To find the biaxial strain in the (0001) plane at which MgGeN2 (R-3m) attains a maximum zone-centre phonon frequency without LO shift of 631 cm⁻¹, within 3 cm⁻¹, we performed a series of vdW-DF-C09 calculations with SIESTA. Since runs are possible only at -2, -1, 0, +1 and +2 %, the answer is restricted to these values.

At 0 %, the initial run gives 660 cm⁻¹.

As this exceeds the target and the direction of the dependence was not yet known, we made a second run at +1 % and obtained 648 cm⁻¹.

A straight line through the last two results reaches the target at about +2.4 %. The nearest available setting is +2 %, which gives 631 cm⁻¹.

The result is thus within the tolerance, and the search concluded after three runs in total.